The task is to find, among 14 crystals that contain titanium, a crystal with a density of 8.2 g/cm³, to within 0.2 g/cm³. Each candidate is calculated separately with PBE in Quantum ESPRESSO 7.5. We start from what is known. The following table lists the mean atomic mass of each candidate.

| candidate | mean atomic mass (u) |
|---|---|
| TiAlCo2 (P4/mmm) | 48.18 |
| NaLaTi2O6 (Amm2) | 35.36 |
| Sr2TiPbO6 (Fm-3m) | 52.63 |
| TiW3 (P2/m) | 149.85 |
| Ti2MnCdO6 (R3) | 35.91 |
| TiAl (I4_1/amd) | 37.42 |
| LaTiO3 (R-3) | 46.95 |
| Sr2TiSnO6 (Fm-3m) | 43.78 |
| Sr2TiSnO6 (Amm2) | 43.78 |
| BaCaTi2O6 (P4mm) | 36.91 |
| HfTiS4 (P-4m2) | 59.10 |
| HfTi2Ni3Sn3 (Imm2) | 89.60 |
| Sr2HfTiO6 (Pmm2) | 49.76 |
| Li2TiMoO6 (P4/mmm) | 25.37 |

Earlier results for crystals that contain titanium show that those with a higher mean atomic mass mostly have a higher density. We use this to guide the choice. The first candidate is Ti2MnCdO6, which gives 5.2 g/cm³. That is too low, so next we pick a crystal with a higher mean atomic mass: HfTiS4, at 59.10 u. It gives 5.0 g/cm³. For HfTiS4 the value went the wrong way, although the rule of thumb said otherwise. The mean atomic mass alone does not decide the outcome, and we continue. We are below the target, so the next crystal should have a higher mean atomic mass. HfTi2Ni3Sn3 fits, with 89.60 u, and gives 8.2 g/cm³. That value is near enough to the target, and we stop here with this crystal.